Problem: at which biaxial strain in the (001) plane does the volume per atom of KMnF3 (cubic perovskite) reach 15.1 Å³, to within 0.1 Å³? This is answered by calculations with PET-OMat-S in UPET. The available settings are -2, -1, 0, +1 and +2 %. Runs cannot be performed anywhere else.

The first run, at 0 %, gives 15.5 Å³.

The value so far is too high. Since stretching a crystal usually gives it more volume, the next setting to try is -2 %, which gives 15.1 Å³. The result agrees with the target of 15.1 Å³ within the tolerance, so no further runs are needed.